This section follows a search for the biaxial strain in the (001) plane that brings the band gap of Si2GeSnO8 (Pmmm) to 1.3 eV, with a tolerance of 0.1 eV, based on PBEsol runs in GPAW 26.7.0. Runs are available at 0, +1, +2 and +3 % and at no other settings, which means the setting in question can only be one of these.

Starting at +1 %, the calculation gives 1.8 eV. Being too high, this value calls for a second run to settle the direction, made at +2 % and giving 1.6 eV. A linear estimate from the last two results places the target near +3.5 %. The closest setting available is +3 %, where the value is 1.3 eV. This satisfies the tolerance, and the search is complete.